To find the thickness of a hydrogen-capped film with (10-10) faces that brings the electron affinity of Si (P6_3/mmc) to 3.49 eV, within a tolerance of 0.01 eV, a sequence of PBE calculations was run with CP2K. In practice this question can only be addressed at 6.6, 10, 13.3 and 16.6 Å, since these are the only settings at which runs are possible.

Starting at 13.3 Å, one obtains 3.66 eV.

This value is too high, and since a single run cannot show which direction to take, a second run is made at 6.6 Å, giving 3.49 eV.

As this result falls within the tolerance around the target of 3.49 eV, the search stopped at this point.